A crystal with a band gap of 4.9 eV, to within 0.2 eV, is to be found among 8 crystals of space group F-43m. Each candidate is calculated in turn with PBEsol+U in the unnamed code. For all candidates, the mean atomic mass is known beforehand. The values are listed below.

```
candidate   mean atomic mass (u)
TiSiO4                      23.3
GdZnHgPt                   154.6
SnSiO4                      35.1
HfSiO4                      45.1
ZrSiO4                      30.6
BaSrZrTiO6                  46.0
GdAgHgPt                   165.2
GdMgHgPt                   144.3
```

Earlier results for crystals of space group F-43m show that those with a higher mean atomic mass mostly have a smaller band gap. This was used to guide the choice of candidates.

The calculation for the first candidate, GdAgHgPt, yields 0.0 eV.

Since the value is too low, a candidate with a lower mean atomic mass is chosen. ZrSiO4 (30.6 u) gives 5.0 eV.

The target 4.9 eV is thereby met, so this crystal was taken as the one looked for.